## Tuning the mean nearest-neighbour distance of AlSb (zinc blende) through the share of Sb replaced by As

At which share of Sb replaced by As does the mean nearest-neighbour distance of AlSb (zinc blende) come to 2.4611 Å, within 0.0100 Å? This is determined here by calculations with PBEsol, carried out in Quantum ESPRESSO. Runs can be performed at 0, 25, 50, 75 and 100 %, and at no settings in between.

Starting from 25 %, the first result is 2.5639 Å. As the result is too high and the direction of change is not yet known, we try 75 % next and obtain 2.4972 Å. The result moved toward the target without reaching it, and we continue to 100 %, which yields 2.4592 Å. This meets the target of 2.4611 Å: at 100 %, the value is 2.4592 Å, reached after three runs. An interpolation between the calculated points places the exact value of 2.4611 Å at about 98.7 %.

The following table gathers every run from the preceding description, in chronological order.

```
share replaced (%),mean nearest-neighbour distance (Å)
25,2.5639
75,2.4972
100,2.4592
```